Runs with LDA in GPAW 26.7.0 are used to pin down the strain along [001] under uniaxial stress at which the minimum direct gap of SiO2 (Pna2_1) equals 5.463 eV, to within 0.004 eV. The crystal structures had been relaxed beforehand with PBE. Only -2.25, -1.5, -0.75 and 0 % are on offer as run settings.

At −0.75 % the calculation returns 5.493 eV. That is too high, and one run does not show which way to go, so a second run is made at −2.25 %. It gives 5.542 eV.

A straight line through the last two runs reaches the target at about +0.17 %. The nearest setting available is 0 %, which gives 5.462 eV. That is near enough to 5.463 eV. Search finished after three runs.